Control of lattice parameter a in Si3N4 (P6_3/m) by share of Si replaced by Ge

Using revPBE+D3(BJ) in CP2K, runs at several settings of the share of Si replaced by Ge are made until the lattice parameter a of Si3N4 (P6_3/m) lies within 0.020 Å of 7.836 Å. Calculations are available only at 0, 33.3, 50, 83.3 and 100 %.

The first run, at 33.3 %, gives 7.721 Å. This is too low, and one run does not show in which direction to go, so a second run is made at 83.3 %. It gives 8.001 Å.

A straight line through the last two runs reaches the target at about 54 %. The nearest available setting is 50 %, which gives 7.844 Å. This meets the target of 7.836 Å within the tolerance, and no further runs are needed.